I look for a mean nearest-neighbour distance of 2.2010 Å, within 0.0300 Å, among 10 crystals of space group C2/c. The calculations are done with r2SCAN in GPAW, one crystal at a time.

The table below lists the mean atomic mass of each candidate, which is already known.

\begin{tabular}{lr}
\hline
candidate & mean atomic mass (u) \\
\hline
MgC2 & 16.11 \\
CaC2 & 21.37 \\
SiO2 & 20.03 \\
SrC2 & 37.21 \\
MgVF5 & 24.32 \\
LaNbSe4 & 91.28 \\
VZnF5 & 30.19 \\
SiGe & 50.36 \\
Na3BSe3 & 45.24 \\
Na2PbO2 & 57.04 \\
\hline
\end{tabular}

Earlier results for crystals of space group C2/c show that those with a higher mean atomic mass mostly have a larger mean nearest-neighbour distance. I use this to guide my choice.

To begin, I calculate MgC2 and obtain a mean nearest-neighbour distance of 1.5925 Å. That is too low, so I turn to a crystal with a higher mean atomic mass: Na2PbO2, at 57.04 u. It gives 2.1995 Å. This is close enough to the target of 2.2010 Å, so I stop here with this crystal after two runs.